Using PET-MAD-S 1.6 in UPET, we searched for the biaxial strain in the (001) plane at which SiO2 (Pna2_1) has a strain normal to the plane of 0.336 %, within 0.030 %. Only -3, -1.5, +1.5 and +3 % are available as settings for the runs.

We started at +1.5 %. This gives -0.070 %.

The current result is too low. Because a crystal that is stretched in a plane usually gets thinner across it, the search moved to -1.5 %, which gave 0.343 %.

The target is reached at -1.5 %, with 0.343 %. In total we made two runs.

An interpolation between the runs places exactly 0.336 % at about -1.45 %.